The question is at which biaxial strain in the (100) plane the in-plane stress of TiNbN2 (P4/mmm) reaches −6.0 GPa, within 1.0 GPa. I answered it with calculations using PBEsol in VASP 6.6.1. Keep in mind that calculations could only be done for -2, -1, +1 and +2 %.

The first run, at −2 %, gives −12.5 GPa.

Given that more stretching needs more tensile stress and that the result is too low, −1 % is next. That run returned −6.3 GPa. This one is within tolerance: −6.3 GPa at −1 %. That makes two runs in all.